# Screening tin-doped crystals that contain nitrogen for a target maximum gap near the Fermi level

We search 10 tin-doped crystals that contain nitrogen for one with a maximum gap near the Fermi level of 1.717 eV, give or take 0.050 eV, running PBEsol in VASP 6.6.1 for one candidate at a time. Earlier calculations give the distance to the site's neighbours for each candidate, listed in the table below.

```
candidate  crystal structure                                                             defect  mean distance to neighbours (Å)
YScGaN3                 P3m1                                         Sn-doped, cell of 24 atoms                             2.23
Al2B3N5                   Cm                                         Sn-doped, cell of 30 atoms                             2.03
Sc3InN4               I4/mmm                                         Sn-doped, cell of 32 atoms                             2.24
ScAlGaN3                I4mm  Sn-doped, −2% biaxial strain in the (001) plane, cell of 30 atoms                             2.18
ScGaIn2N4               P3m1                                         Sn-doped, cell of 32 atoms                             2.14
YScAl2N4                P2/m                                         Sn-doped, cell of 32 atoms                             2.24
GaBN2                   P3m1                                         Sn-doped, cell of 48 atoms                             2.06
ScAl2N3                 Immm                                         Sn-doped, cell of 30 atoms                             2.17
ScGaN2                  P3m1                                         Sn-doped, cell of 36 atoms                             2.15
Y2ScInN4               I-4m2                                         Sn-doped, cell of 32 atoms                             2.32
```

Within tin-doped crystals that contain nitrogen, earlier results show that a larger distance to the site's neighbours mostly means a smaller maximum gap near the Fermi level. The search relies on this rule for these crystals only.

1. We start with Sn-doped YScAl2N4 and get 0.901 eV.
2. The result lies below the target. Next is Sn-doped ScGaN2, whose distance to the site's neighbours is smaller (2.15 Å), and it yields 1.734 eV.

This crystal is the one the search looks for, so it stops here.